Matching a wanted density within a set of crystals of space group Cmcm

To find a crystal with a density of 8.6 g/cm³, within 0.3 g/cm³, among 15 crystals of space group Cmcm, we calculate the density of the candidates one by one, with PBE in VASP 6.6.1.

We already know the mean atomic mass of all candidates, as follows.

| candidate | mean atomic mass (u) |
|---|---|
| TaBi2O5 | 84.9 |
| SnTe | 123.2 |
| TiC2 | 24.0 |
| Fe | 55.8 |
| Zr | 91.2 |
| Ce | 140.1 |
| SiC | 20.0 |
| CaAuRu2 | 109.8 |
| Na | 23.0 |
| Sn2PbS3 | 90.1 |
| Ba | 137.3 |
| AlH | 14.0 |
| CaSn2O5 | 44.7 |
| Zn | 65.4 |
| ZnS | 48.7 |

Earlier results for crystals of space group Cmcm show that those with a higher mean atomic mass mostly have a higher density, and this guides the choice.

We start with Ba, which gives 3.5 g/cm³.

Since the value is too low, we pick a candidate with a higher mean atomic mass. That is Ce, at 140.1 u, which yields 8.8 g/cm³.

This is the crystal we were looking for, and the search ends here.